# Crystals that contain sulfur and their densities: finding a match

So here's the problem: of 11 crystals that contain sulfur, which one has a density of 5.5 g/cm³, to within 0.1 g/cm³? We'll compute the density one candidate at a time, with PBE in VASP. Here's the mean atomic mass of each candidate, known before we start.

<table>
<tr><th>candidate</th><th>mean atomic mass (u)</th></tr>
<tr><td>In2Te2S (P-3m1)</td><td>103</td></tr>
<tr><td>CdS4 (Im-3m)</td><td>48</td></tr>
<tr><td>Be2S (P4/mmm)</td><td>17</td></tr>
<tr><td>Ti2SeS (Pmn2_1)</td><td>52</td></tr>
<tr><td>Ga2SeS3 (P3m1)</td><td>52</td></tr>
<tr><td>Ge5S (F-43m)</td><td>66</td></tr>
<tr><td>Bi2S3 (P-6m2)</td><td>103</td></tr>
<tr><td>Ba3SbS2 (P4/mmm)</td><td>100</td></tr>
<tr><td>TiMnS2 (P-4m2)</td><td>42</td></tr>
<tr><td>MgZnS (Pmmn)</td><td>41</td></tr>
<tr><td>Zn3S (I4/mmm)</td><td>57</td></tr>
</table>

Among crystals that contain sulfur, a higher mean atomic mass has mostly gone with a higher density in earlier results, so we can use the mean atomic mass as a guide.

1. First we calculate CdS4. The result is 3.6 g/cm³.
2. The result is below the target, so we pick a crystal with a higher mean atomic mass, namely Ba3SbS2 at 100 u, and get 3.7 g/cm³.
3. Too low. We go to a higher mean atomic mass and take In2Te2S, whose mean atomic mass is 103 u. That gives 5.5 g/cm³.

So this crystal is the match, and the search ends after three runs.